### Finding a crystal with a specified Debye temperature among crystals of space group I4mm

The goal is a crystal with a Debye temperature of 431.76 K, within 20.00 K. The candidates are 10 crystals of space group I4mm. We compute them one after another with PET-OMat-S in UPET.

The table gives the mean nearest-neighbour distance of the candidates, taken from earlier calculations.

| candidate | mean nearest-neighbour distance (Å) |
|---|---|
| BaCuSn3 | 2.87 |
| MnAl4FeMo6 | 2.61 |
| Ti2Ta2VN5 | 2.11 |
| Ti2MoCN2 | 2.09 |
| AlRhRu | 2.58 |
| HfTi2C2N | 2.13 |
| Ni6SiS2 | 2.28 |
| HfTaWC3 | 2.21 |
| TaNb3Ge4Bi2Sb2 | 2.80 |
| AlIn3Co2Ni2 | 2.62 |

Among crystals of space group I4mm, those with a larger mean nearest-neighbour distance mostly have a lower Debye temperature, according to earlier results. The search uses this trend. The first candidate is Ti2Ta2VN5. Its Debye temperature comes out as 567.36 K. The result is too high. We therefore pick a crystal with a larger mean nearest-neighbour distance: Ni6SiS2, at 2.28 Å. It gives 436.99 K. This lies within the tolerance, so this crystal is the one looked for.